**Search among crystals of space group R3 for a target elastic constant C33**

The task is to pick out, from 13 crystals of space group R3, a crystal whose elastic constant C33 is 206.3 GPa within 8.0 GPa. Candidates are run one after another with PBE in the unnamed plane-wave code. Earlier calculations already give the mean nearest-neighbour distance of every candidate. Listed below.

```
candidate   mean nearest-neighbour distance (Å)
Hf2AlCuO6                                1.9891
Sc2AlBiO6                                2.0201
Li2TaNbO6                                1.9586
ScAlGaBiO6                               1.9972
VCr2AlO6                                 1.9411
Ge3Sn3N8                                 1.9115
Lu2AlGaO6                                1.9837
Mg2HfSiO6                                1.8964
Co3IrSi4                                 2.3448
Mg2SiSnO6                                1.8972
Mg2SiGeO6                                1.8670
AlGa5As6                                 2.4819
Li3SI                                    2.5370
```

Earlier results for crystals of space group R3 show that those with a larger mean nearest-neighbour distance mostly have a lower elastic constant C33. Used this to choose the next candidate.

Began with Hf2AlCuO6 and got 234.8 GPa. Going to a larger mean nearest-neighbour distance because the value is too high: Sc2AlBiO6, mean nearest-neighbour distance 2.0201 Å, result 203.6 GPa. This is the crystal sought (target 206.3 GPa). Search stopped after two runs.